The aim is to find the strain along [010] under uniaxial stress at which PtGe (Pnma) has a uniaxial stress of -0.908 GPa, to within 0.200 GPa. The runs use PET-OMAD-S in UPET. The settings available for the runs are -2, -1, +1 and +2 %, and no others.

Run one is at +1 %. It gives 0.791 GPa.

The value so far is too high. Since more stretching needs more tensile stress, we move to -2 %, which gives -1.816 GPa.

The linear estimate from the last two runs puts the target near -1.0 %. We run at -1 %, the closest setting available, and get -0.900 GPa.

This is within the tolerance, so the search ends here.